We want the mean nearest-neighbour distance of Sr2NbRuO6 (I4/m) at 2.139 Å, within 0.001 Å. Calculations with MACE-MPA-0 in MACE tell us which biaxial strain in the (001) plane achieves this. The answer has to come from a fixed set of settings, because runs are possible only at -1.5, -1, -0.5 and 0 %.

A first calculation at −1.5 % gives 2.132 Å. The last value is too low, and stretching a crystal usually moves its atoms apart. So we step to −1 %, where the calculation returns 2.135 Å. The last two runs, joined by a straight line, put the target at about −0.33 %. We take −0.5 % as the nearest setting and find 2.139 Å. We are now within the tolerance, so no further run is needed. The search takes three runs in total.

Here are all the runs from this section, in the order we carried them out.

| strain (%) | mean nearest-neighbour distance (Å) |
|---|---|
| −1.5 | 2.132 |
| −1 | 2.135 |
| −0.5 | 2.139 |